### Search over biaxial strain in the (100) plane for a chosen density of Ta3NbN4O4 (Cm)

I search for the biaxial strain in the (100) plane that gives Ta3NbN4O4 (Cm) a density of 7.82 g/cm³ (tolerance 0.01 g/cm³), calculating with r2SCAN in VASP 6.6.1. Runs are possible at -3, -2, -1 and 0 % only, so I have to work with those points.

The first setting I try is -3 %. Result: 7.96 g/cm³.

The last result is too high, and stretching a crystal usually lowers its density. I therefore chose -1 % as the next setting. Result: 7.81 g/cm³.

That is within the tolerance. At -1 % the value is 7.81 g/cm³, reached after two runs.

From interpolation between the runs, 7.82 g/cm³ itself would fall at about -1.13 %.